Here the question is which of 10 crystals of space group P-6m2 that contain arsenic reaches a minimum direct gap of 0.563 eV within 0.040 eV, answered by calculating one candidate at a time with PBE in VASP.

For reference, the table below lists the formation energy of all candidates, taken from earlier calculations.

```
candidate   formation energy (eV/atom)
Mn2AsCl                          −0.26
BaLa3As3S                        −1.43
CsBa2AsCl2                       −1.72
Sr2TlAsI2                        −1.17
BaLiAs                           −0.95
K6AsP                            −0.28
Li6AsP                           −0.72
CsBa2AsBr2                       −1.63
KCa4AsO3                         −1.94
KHfAsCl2                         −1.34
```

In earlier results for crystals of space group P-6m2 that contain arsenic, a higher formation energy usually came with a smaller minimum direct gap. Candidates were selected with this in mind. For Sr2TlAsI2, the first candidate, the result is 0.620 eV. Too high. A crystal with a higher formation energy is chosen, BaLiAs (−0.95 eV/atom), and gives 0.589 eV. Because this result lies within the tolerance, this crystal is the one sought, identified after two runs.